This section follows a search through 11 crystals of space group Cm that contain sulfur for a shear modulus of 27 GPa, with a tolerance of 1 GPa, where each candidate was calculated in turn with PBE+D3(BJ) in VASP 6.6.1.

The table below lists the formation energy of each candidate, as known from earlier calculations.

```
candidate    formation energy (eV/atom)
WMoTe2S2                          -0.52
ZnSnS2                            -0.55
NbSeSBr2                          -0.95
ZrHf2Se3S3                        -1.51
Al4Te2SeS                         -0.51
ZrHf2TeSeS4                       -1.47
In4Te2SeS                         -0.38
WMoSe3S                           -0.70
Ga4Te2SeS                         -0.45
ZrHf2SeS5                         -1.63
BeSnS2                            -0.59
```

Since earlier results for crystals of space group Cm that contain sulfur mostly pair a higher formation energy with a lower shear modulus, candidates were chosen with this in mind.

The search begins with NbSeSBr2, which gives a shear modulus of 15 GPa.

Being too low, the result leads to ZrHf2Se3S3, a candidate with a lower formation energy of -1.51 eV/atom. Its calculation gives 27 GPa.

This crystal meets the target within the tolerance and ends the search.